Finding the right biaxial strain in the (001) plane for a chosen density in Mg2GeO4 (I-42d)

We look for the biaxial strain in the (001) plane that gives Mg2GeO4 (I-42d) a density of 3.579 g/cm³, within 0.010 g/cm³. Each run is an HSE06 calculation in VASP. Runs were possible at a fixed set of settings only. These were -3, -1.5, 0, +1.5 and +3 %.

A first calculation at 0 % gives 3.627 g/cm³. The current value is too high. Here the physics helps, since stretching a crystal usually lowers its density. The next setting is therefore +3 %. It gives 3.527 g/cm³. A straight line through the last two runs hits the target at about +1.4 %. The nearest available setting is +1.5 %. It gives 3.575 g/cm³. This is close enough to the target of 3.579 g/cm³. The search stops after three runs.